# Searching crystals of space group C2/m that contain tellurium for a wanted longitudinal speed of sound

Problem: which of 8 crystals of space group C2/m that contain tellurium has a longitudinal speed of sound of 2.998 km/s, within 0.020 km/s? The longitudinal speed of sound is calculated with PET-OMat-S in UPET 0.3.1, one candidate at a time. Given data: the volume per atom of every candidate, taken from earlier calculations.

```
candidate   volume per atom (Å³)
Pb6Te3Se2S                 32.13
Pb4Te2SeS                  31.85
RbKLa2Te4                  40.80
FeCo2Te4                   19.75
Mg6Te5Se                   25.71
Pb7Te2S5                   29.36
Ge6Te2Se3S                 24.05
Hg4Te2SeS                  26.15
```

For crystals of space group C2/m that contain tellurium, earlier results suggest that a larger volume per atom mostly comes with a lower longitudinal speed of sound. The candidates are picked with this in mind.

Candidate one, Pb7Te2S5, has a longitudinal speed of sound of 3.178 km/s. Too high. Next is Pb4Te2SeS, chosen for its larger volume per atom of 31.85 Å³, and it gives 3.049 km/s. The straight line through the last two points meets the target at a volume per atom near 32.83 Å³. The candidate closest to this is Pb6Te3Se2S (32.13 Å³): 2.999 km/s. That matches the target of 2.998 km/s, and the search stops after three runs.